Task: search 12 crystals that contain molybdenum for a minimum direct gap of 0.38 eV within 0.03 eV, running PBE+D3(BJ) in GPAW 26.7.0 for one candidate at a time. Below, volume per atom for each candidate, taken from earlier calculations.

```
candidate         volume per atom (Å³)
TaMo2SbO11 (R3m)                  15.5
MoSeS (C2/m)                      18.5
Mo2TeSeS2 (Cm)                    19.2
W3MoSe12 (P4)                     27.6
Mo3TeSe4S (Cm)                    20.0
W3MoS8 (R3m)                      17.3
TaVMo2O11 (R3m)                   14.9
W2Mo2Te5S3 (Pm)                   21.9
MoSe2 (R3m)                       19.6
WMoSe4 (Pmmn)                     19.7
MoTeSe (P6_3mc)                   21.7
W3MoSe4S4 (Pm)                    18.6
```

For crystals that contain molybdenum, earlier results show that those with a larger volume per atom mostly have a smaller minimum direct gap, so the choice follows volume per atom.

1. The first candidate is MoTeSe, with a minimum direct gap of 1.29 eV.
2. This is too high, so a crystal with a larger volume per atom comes next: W3MoSe12, with a volume per atom of 27.6 Å³. It gives 0.37 eV.

The search ends here: this crystal is the one sought, after two runs.